**Selecting from elemental crystals by shear modulus**

This record asks which of 10 elemental crystals has a shear modulus of 112.6 GPa, to within 5.0 GPa. The shear modulus is calculated for one candidate at a time with r2SCAN+rVV10 in the unnamed plane-wave code. For each candidate, the volume per atom is already known from earlier calculations and is given here.

```
candidate,volume per atom (Å³)
Pd (fcc),14.72
Ir (fcc),14.09
Fe (bcc),11.59
Au (fcc),17.22
Si (I4/mmm),21.17
Co (fcc),10.71
Ti (bcc),17.72
S (P3_221),24.74
Ag (fcc),16.91
Mo (bcc),15.53
```

Earlier results for elemental crystals show that those with a larger volume per atom mostly have a lower shear modulus, and this guided the choice of candidates.

First candidate: S, 8.6 GPa. The value is below the target, so Ti is chosen for its smaller volume per atom of 17.72 Å³. Its result is 11.0 GPa. To bring the value up, a candidate with a smaller volume per atom is needed. Fe, whose volume per atom is 11.59 Å³, gives 70.0 GPa. Too low. Moving to a smaller volume per atom, the search takes Co, at 10.71 Å³, which returns 115.1 GPa. The result lies within the tolerance, which makes this the crystal being looked for.